Among 9 crystals that contain oxygen, one is sought whose effective hole mass equals 2.11 mₑ, to within 0.10 mₑ. Candidates are calculated one after another with HLE16, using VASP. The calculations rest on crystal structures obtained beforehand by relaxation with HSE06. Previous calculations have established the band gap of each candidate, and these values are summarized in the table.

```
candidate,band gap (eV)
BaCa3Sb2O (I4mm),1.40
HfO2 (Pca2_1),4.45
LaAlAg2O4 (C2/m),2.20
Zn2GeSnO6 (R3),3.10
BaPb3O4 (I4mm),3.07
BaSr3Sb2O (I4mm),1.55
Li2LaAlO4 (C2/m),2.20
BaO (NiAs type),3.78
BaSr2CaSb2O (I4mm),1.54
```

Among crystals that contain oxygen, previous calculations indicate that a larger band gap generally accompanies a larger effective hole mass. The search is directed accordingly. The search begins with BaO, for which the calculation gives 1.17 mₑ. The value lies below the target. The next candidate is therefore HfO2, with a larger band gap of 4.45 eV, and its calculation yields 2.11 mₑ. The value lies within the tolerance of the target, and the crystal sought has been identified after two runs.